For Li4TeO5 (P-1), which biaxial strain in the (010) plane gives a band gap of 2.993 eV, to within 0.010 eV? Calculations with PW91, run in GPAW 26.7.0, will tell us. The geometries come from an earlier relaxation with PBEsol. The runs are restricted to -4.5, -3, -1.5 and 0 %, and no other settings can be used.

At 0 %, the first calculation gives 2.902 eV. At the extreme setting the value is too low. With no setting further out to try, the search has to continue on the opposite side, and -3 % is the next candidate. Its result is 3.020 eV. The target lies between the results at -3 % and 0 %, so the next run is at -1.5 %, between the two. It gives 2.968 eV. Between -3 % and -1.5 % the result passes through 2.993 eV, but neither setting gives a value within the tolerance. The nearer one is -1.5 %, with 2.968 eV. On a straight line between the two results, the target would sit at approximately -2.2 %.